We want the share of S replaced by P at which the linear thermal expansion coefficient at 300 K of YS (rock salt) comes to 8.9 ×10⁻⁶/K, give or take 0.1 ×10⁻⁶/K. Calculations with PBEsol in VASP should tell us. Keep in mind that the calculations can only be done at 0, 25, 50, 75 and 100 %.

First up is 25 %, giving 10.2 ×10⁻⁶/K.
Since the result is too high and a single run gives no direction, we add a run at 75 %, which gives 9.2 ×10⁻⁶/K.
A straight line through the last two runs reaches the target at about 90 %. The nearest available setting is 100 %, which gives 8.9 ×10⁻⁶/K.
That result is within the tolerance, which wraps up the search after three runs.